Here the task is to find the biaxial strain in the (0001) plane that brings the minimum direct gap of ZnS (wurtzite) to 2.057 eV, with a tolerance of 0.007 eV. The runs are done with PBE in Quantum ESPRESSO. The runs I have available cover -1, 0, +1 and +2 % and nothing in between.

To start, I take 0 % and get 2.084 eV. The value is too high. With only one run I cannot yet tell in which direction to move, so I make a second run at +1 %, which gives 2.057 eV. That meets the target 2.057 eV within the tolerance, and I stop.